## The Debye temperature of crystals of space group P3m1: locating a crystal with a wanted value

Among 11 crystals of space group P3m1, the one with a Debye temperature of 591.78 K is to be found, to within 20.00 K. The candidates are calculated one at a time in UPET 0.3.1 with PET-OMat-S.

Earlier calculations have provided the mean nearest-neighbour distance of all candidates. They are collected in the following table.

| candidate | mean nearest-neighbour distance (Å) |
|---|---|
| CoCuPdSn | 2.4662 |
| Li18Si3Sn5 | 2.6797 |
| Co2Ni2SiGe | 2.3411 |
| VSi3C4 | 1.9018 |
| HfSi5SnC5 | 1.9724 |
| NbSi2C3 | 1.9411 |
| CdCu3O4 | 1.9894 |
| Ge2Sn3Pb | 2.7654 |
| In2Au2Bi | 2.8717 |
| Ga3InP4 | 2.4079 |
| MgHgSe2 | 2.6360 |

In earlier results for crystals of space group P3m1, crystals with a larger mean nearest-neighbour distance mostly showed a lower Debye temperature. Candidates are therefore picked with this trend in mind.

A value of 179.94 K is obtained for MgHgSe2, the first candidate.

This result is too low, so a crystal with a smaller mean nearest-neighbour distance is chosen next: CdCu3O4, whose mean nearest-neighbour distance is 1.9894 Å. It gives 208.30 K.

The result lies below the target. For this reason VSi3C4 is taken next, as its mean nearest-neighbour distance is smaller (1.9018 Å). A value of 862.89 K is obtained.

From the last two results, a straight line suggests a mean nearest-neighbour distance of about 1.9381 Å. The candidate closest to this is NbSi2C3, with 1.9411 Å, and a value of 711.07 K is found.

This result is too high, so a crystal with a larger mean nearest-neighbour distance is chosen next: HfSi5SnC5, whose mean nearest-neighbour distance is 1.9724 Å. It gives 670.79 K.

Here a search is seen to end without a result. The guiding rule and the values obtained so far suggest that the wanted mean nearest-neighbour distance lies between 1.9724 Å and 1.9894 Å. However, no remaining candidate has a mean nearest-neighbour distance in this window, so no further run is made. The closest value, 670.79 K, belongs to HfSi5SnC5.